The task: find the pressure at which CaMgSO (R3m) has a band gap of 2.295 eV, to within 0.010 eV. Each run is a PBE calculation in SIESTA. Only the settings 0, 2.5, 5 and 7.5 GPa are available for runs.

A first run at 0 GPa gives 2.099 eV. The first result, taken at an end of the range, was too low. That leaves settings on one side only, so we go on with 2.5 GPa, which yields 2.171 eV. A linear estimate from the last two runs points to about 6.8 GPa, so we run at 7.5 GPa, the closest setting, and get 2.295 eV. That is close enough to the target of 2.295 eV, and we are done after three runs.

For reference, the table gives every run in the order in which it was done.

| pressure (GPa) | band gap (eV) |
|---|---|
| 0 | 2.099 |
| 2.5 | 2.171 |
| 7.5 | 2.295 |